**Screening crystals of four elements by band gap**

The aim is to find, among 14 crystals of four elements, a crystal whose band gap is 6.0 eV within 0.2 eV. We calculate one candidate after another, using HSE06@PBE in GPAW. All structures used here had first been relaxed with PBE.

The mean atomic mass needs no new calculation. The values for all candidates are these:

| candidate | structure | mean atomic mass (u) |
|---|---|---|
| ZnCd3Se3S | Pm | 84 |
| GaInTeS | C2 | 86 |
| Cs2SnI4Br2 | Imm2 | 117 |
| Ge3TeSeS | P3m1 | 76 |
| LaLuAl2O6 | I-42m | 46 |
| Pb4BiSb3O14 | R-3m | 74 |
| Cs2Li2SiO4 | P-1 | 41 |
| GaInCdO4 | Imma | 52 |
| Zn3Hg3Pb2S8 | P3m1 | 92 |
| RbKZn2F6 | Fm-3m | 37 |
| RbNaGeAs2 | Ima2 | 66 |
| BaCaZr2O6 | Cmmm | 46 |
| Na2SnPbI6 | P4/m | 113 |
| Al3In3As2P4 | Cm | 58 |

For crystals of four elements, earlier results suggest that the band gap is mostly smaller where the mean atomic mass is higher. We let this guide the search.

Our first choice is Na2SnPbI6. Its band gap is 1.5 eV.

That is too low, so next comes a crystal with a lower mean atomic mass: GaInCdO4, whose mean atomic mass is 52 u. It gives 2.5 eV.

Too low, so we move to a lower mean atomic mass and try RbKZn2F6 (37 u). Its result is 6.1 eV.

With this result inside the tolerance, the search has found its crystal after three runs.